Screening crystals that contain bismuth by density of states near the Fermi level

Among 17 crystals that contain bismuth, we look for one with a density of states near the Fermi level of 1.084 states/eV per atom within 0.040 states/eV per atom. r2SCAN+rVV10 calculations in the unnamed code handle one candidate after the other.

Earlier calculations give the volume per atom of each candidate, listed below.

```
candidate     structure  volume per atom (Å³)
LaInBi           I4_1md                32.255
BiI            P6_3/mmc                46.175
BiI         zinc blende                51.484
Pb4Bi2O          I4/mmm                28.871
CuAuSn6Bi2           C2                25.415
NiCu2Bi         Heusler                14.872
BiI           rock salt                37.031
ScRu2BiO6            R3                11.755
Ca2Bi2Te5         P-3m1                35.158
NiAuSn6Bi2           C2                24.840
TaPb2BiO6        P4/mmm                15.064
PdBi2            I4/mmm                24.580
AuPdSn6Bi2           C2                25.476
ZnBi2            I4/mmm                26.843
Ni4Sn2BiSb       I4/mmm                18.023
Ca2TaBiO6        P4/mmm                14.690
Ba2TaBiO6        P4/mmm                15.657
```

In earlier results, crystals that contain bismuth whose volume per atom is larger mostly show a density of states near the Fermi level that is higher. The choice of candidates relies on this.

Ca2Bi2Te5 comes first and gives a density of states near the Fermi level of 0.646 states/eV per atom.

Too low, so we choose BiI (zinc blende), whose volume per atom is larger at 51.484 Å³. Its result is 1.221 states/eV per atom.

A linear estimate from the last two results places the target near a volume per atom of 47.594 Å³. The closest remaining candidate is BiI (P6_3/mmc), at 46.175 Å³, which yields 1.067 states/eV per atom.

This crystal reaches the target of 1.084 states/eV per atom within the tolerance, and the search stops.